The goal is a band gap of 3.2 eV, with a tolerance of 0.1 eV, among 9 crystals of space group Pmm2 that contain oxygen. We work through them one by one with AM05 calculations in VASP.

Earlier calculations give us the mean nearest-neighbour distance for each candidate. They are collected here:

```
candidate  mean nearest-neighbour distance (Å)
BaZr2GeO6                               2.1219
BNO2                                    1.4323
ZrHf2GeO8                               2.0032
ZrHfSn2O8                               1.9770
BaZr2SnO6                               2.1504
BaSrZr2O6                               2.2117
Sr2ZrTiO6                               2.0767
BaZr2PbO6                               2.1767
ZrGeSn2O8                               1.9945
```

We can lean on what is known for crystals of space group Pmm2 that contain oxygen. There, those with a larger mean nearest-neighbour distance have mostly shown a larger band gap, and this guides the choice.

First we calculate BaZr2PbO6. The result is 3.4 eV. Since that's too high, we look for a smaller mean nearest-neighbour distance. For BaZr2GeO6 the mean nearest-neighbour distance is 2.1219 Å, and the result is 3.1 eV. That meets the target of 3.2 eV within the tolerance, so this crystal is the answer. The search took two runs.